# Finding the biaxial strain in the (001) plane that gives TaAlO4 (C2/m) a chosen mean nearest-neighbour distance

This entry seeks the biaxial strain in the (001) plane at which TaAlO4 (C2/m) has a mean nearest-neighbour distance of 1.888 Å. A deviation of 0.001 Å is accepted. The runs use PBE in VASP. Only the settings -1.5, -0.75, 0, +0.75 and +1.5 % are available for runs.

At 0 % the result is 1.880 Å. The value so far is too low. It is known that stretching a crystal usually moves its atoms apart. The next setting is chosen on the side this points to. That setting is +0.75 %. It gives 1.887 Å. This is close enough to the target. No further runs are needed.